## Finding the shear strain between [0001] and [1-100] for a target band gap in SiC (wurtzite)

Target: a band gap of 3.149 eV ± 0.008 eV for SiC (wurtzite), by adjusting the shear strain between [0001] and [1-100]. Calculations: HSE06@PBE, GPAW 26.7.0. The crystal structures were relaxed beforehand with PBEsol. Runs are restricted to 0, +1.12, +2.25 and +3.38 %, and no other settings can be requested.

Starting at 0 %, the result is 3.211 eV. +1.12 % is tried next and gives 3.196 eV. It was the only direction left, because the first run used an extreme setting and its value was too high. The last step went the right way but not far enough, so the next run is at +2.25 %. It gives 3.164 eV. Still short of the target, so we continue in the same direction to +3.38 % and get 3.126 eV. Between +2.25 % and +3.38 % there is no further setting, and the target 3.149 eV lies between their results. Neither is within the tolerance. The closest result is 3.164 eV, from +2.25 %. Interpolating linearly, the target would be met at about +2.7 %.